Finding the pressure that gives InCuO2 (R-3m) a chosen band gap

The question is what pressure brings the band gap of InCuO2 (R-3m) to 0.54 eV, give or take 0.01 eV. It is settled by LDA calculations in SIESTA 5.4.2. The choice is restricted to 0, 1.5, 3 and 6 GPa.

A first run is made at 6 GPa. It gives 0.64 eV. 3 GPa comes next and gives 0.58 eV. The opening run, made at the end of the range, came out too high, which left only one direction to search. The last two runs, joined by a straight line, point to about 1.0 GPa. The run is made at 1.5 GPa, the nearest setting, and gives 0.54 eV. That is within the tolerance, so the search ends here.